The uniaxial stress of GaN (wurtzite) is to be brought to 3.2 GPa, with a tolerance of 0.6 GPa, by varying the strain along [1-100] under uniaxial stress. All values are obtained from PET-OMat-S calculations in UPET 0.3.1. The settings at which a calculation may be performed are restricted to -2, -1, +1 and +2 %.

A first run is made at -2 %, and a value of -5.9 GPa is obtained. The next setting is fixed by the observation that more stretching needs more tensile stress. As the present value is too low, the run is made at -1 %. It gives -3.0 GPa. A straight line through the last two runs reaches the target at about +1.1 %. The nearest available setting is +1 %, which gives 3.0 GPa. This is within the tolerance, and the search is ended.